Finding the strain along [001] under uniaxial stress that gives ZrHfO4 (P-4m2) the volume per atom we want

We now use UPET and PET-OMAD-S to find out at what strain along [001] under uniaxial stress the volume per atom of ZrHfO4 (P-4m2) comes to 10.94 Å³, allowing a tolerance of 0.01 Å³. You cannot pick any setting you like, though. A run can be carried out at -1.5, -1, -0.5 and 0 % only.

The first run, at 0 %, gives 10.97 Å³.
At the moment the value is too high. It helps to recall that stretching a crystal usually gives it more volume. Following this, we choose −0.5 %, and the result is 10.94 Å³.
This lies within the tolerance, so the search is finished after two runs.